We sought, among 12 crystals that contain nitrogen, one with a shear modulus of 66 GPa, within 4 GPa. The shear modulus was calculated for one candidate at a time, using PET-OMat-S in UPET. The volume per atom of each candidate, known from earlier calculations, is listed in the following table.

| candidate | volume per atom (Å³) |
|---|---|
| RuMoN2 (P6_3/mmc) | 10.05 |
| RuWN2 (Cc) | 10.61 |
| Al5As2N3 (I-4m2) | 14.73 |
| HfTi4C2N3 (Imm2) | 10.34 |
| ZrTiRuN3 (P3m1) | 10.50 |
| HfNb3N4 (C2/c) | 11.10 |
| Ti2Nb2C3N (I4/mmm) | 10.77 |
| Sc3GaN4 (Cmmm) | 11.17 |
| ScZrHf2N (Cmcm) | 18.75 |
| HfNbRuN3 (P3m1) | 10.80 |
| ZrTi3Nb2N6 (P3m1) | 10.51 |
| YSc4B2N7 (Cm) | 12.05 |

For crystals that contain nitrogen, earlier results indicate that the shear modulus is mostly lower where the volume per atom is larger. This served as a guide in the search.

With HfNb3N4 as the first candidate, the shear modulus is 162 GPa. Next, ScZrHf2N was chosen for its larger volume per atom of 18.75 Å³, since the previous value was too high. It yields 62 GPa. This crystal is therefore the one sought, and the search ended after two runs.